A series of r2SCAN calculations in GPAW was undertaken to establish the pressure at which the density of Zn2SeS (R3m) lies within 0.020 g/cm³ of 5.032 g/cm³. Runs are possible at 0, 1.5, 3 and 4.5 GPa and at no other settings.

The initial run was made at 0 GPa and produced 4.792 g/cm³. It is established that pressure raises the density. Given that the value so far is too low, the next setting to examine is 3 GPa, and its result is 4.978 g/cm³. A straight line through the last two runs reaches the target at about 3.9 GPa. The nearest available setting is 4.5 GPa, which gave 5.062 g/cm³. No setting meets the tolerance. The neighbouring settings 3 GPa and 4.5 GPa give results on either side of the target of 5.032 g/cm³, but neither lies close enough to it. The closer of the two is 4.5 GPa, at 5.062 g/cm³. Linear interpolation between the two results places the target at approximately 4.0 GPa.